The question for LaLuAl2O6 (P4/mmm) is this: at which pressure does its volume per atom come to 9.950 Å³, within 0.020 Å³? Calculations with TPSS in VASP 6.6.1 will tell us. The only settings at which we can run the calculation are 0, 3, 6 and 12 GPa.

At 12 GPa, the first calculation gives a value of 9.728 Å³. So far the result is too low. Physics tells us that pressure lowers the volume per atom, and following that hint we move to 6 GPa, where the value comes out at 9.955 Å³. Since this is within the tolerance of the target, the search ends at this point.